### ZrTi (CsCl type): adjusting pressure to reach a set density

Task: find the pressure at which the density of ZrTi (CsCl type) reaches 6.626 g/cm³, within 0.040 g/cm³. Calculations with PET-OMat-S in UPET answer this. Runs are possible only at 0, 5, 10 and 15 GPa.

The first run, at 0 GPa, gives 5.775 g/cm³. Because pressure raises the density, a value that is too low calls for a move toward 10 GPa. There the result is 6.359 g/cm³. Drawing a straight line through the last two results puts the target at about 14.6 GPa. The run at 15 GPa, the nearest setting, gives 6.602 g/cm³. Here the search ends, since the result is within the tolerance.

For reference, the runs in the order they were carried out:

| pressure (GPa) | density (g/cm³) |
|---|---|
| 0 | 5.775 |
| 10 | 6.359 |
| 15 | 6.602 |